### Selection of a crystal with a target longitudinal speed of sound from crystals that contain arsenic

Among 8 crystals that contain arsenic, the one with a longitudinal speed of sound of 4.51 km/s, within 0.10 km/s, is sought. The longitudinal speed of sound is calculated with PET-OMat-S in UPET for one candidate at a time. For each candidate, the volume per atom obtained in earlier calculations is shown below.

| candidate | volume per atom (Å³) |
|---|---|
| MnCdAsCl (R3m) | 27.7 |
| Al3Ga3As2N4 (Pmm2) | 14.5 |
| Al6AsN5 (P31m) | 12.2 |
| Al2InB3As6 (Cm) | 19.5 |
| Al4SbAs3 (Amm2) | 25.2 |
| Al2Ga4As3P3 (Cm) | 22.2 |
| Ga3InAs4 (P3m1) | 25.3 |
| Ga2InSb2As (Imm2) | 29.8 |

The choice of candidates is guided by earlier results for crystals that contain arsenic, in which a larger volume per atom mostly goes with a lower longitudinal speed of sound.

A first calculation is made for Al6AsN5, yielding 8.90 km/s. This result is above the target, so a crystal with a larger volume per atom is taken next: MnCdAsCl, whose volume per atom is 27.7 Å³. It gives 3.21 km/s. From the last two results, a linear estimate points to a volume per atom of roughly 24.2 Å³. Among those left, Al4SbAs3 is closest with 25.2 Å³. It returns 5.38 km/s. A linear estimate from the last two results places the target near a volume per atom of 26.2 Å³. The closest remaining candidate is Ga3InAs4, at 25.3 Å³, which yields 4.39 km/s. The search was ended at this stage. According to the guiding rule and the values computed so far, a volume per atom between 25.2 Å³ and 25.3 Å³ would be required. None of the untried candidates has a volume per atom in that range. The closest value, 4.39 km/s, was obtained for Ga3InAs4.